## Search among crystals that contain thallium for a target elastic constant C13

Using PBEsol in Quantum ESPRESSO, we searched among 10 crystals that contain thallium for one whose elastic constant C13 is 14.26 GPa, allowing a deviation of 1.00 GPa, and calculated the candidates one by one. As a starting point, the volume per atom of each candidate, obtained in earlier calculations, is given in the table below.

```
candidate	volume per atom (Å³)
KTlCl2 (P-3m1)	30.9
GaTlAg2O4 (P-3m1)	13.8
AlGaTlP3 (P3m1)	22.3
KTlBr2 (P-3m1)	35.1
KTlI2 (P-3m1)	41.9
YTlSe2 (R-3m)	27.7
Tl3SbSe3 (R3m)	29.0
InTlS2 (R-3m)	23.4
Tl2BrCl (P4/mmm)	28.4
YTlTe2 (R-3m)	32.9
```

The selection was guided by the trend seen earlier for crystals that contain thallium, in which a larger volume per atom mostly comes with a lower elastic constant C13.

For Tl3SbSe3, the first candidate, the elastic constant C13 turned out to be 19.48 GPa. Since the value lay above the target, the next candidate was KTlCl2, which has a larger volume per atom of 30.9 Å³, and its calculation returned 16.37 GPa. The last two results, joined by a straight line, suggest a volume per atom of about 32.2 Å³. The nearest remaining candidate is YTlTe2 (32.9 Å³), for which we found 26.59 GPa. Contrary to the trend we had relied on, YTlTe2 moved the result away from the target, which tells us that more than the volume per atom is at work. We went on with the search. Since the value lay above the target, the next candidate was KTlBr2, which has a larger volume per atom of 35.1 Å³, and its calculation returned 14.50 GPa. That matches the target of 14.26 GPa, and the search was complete.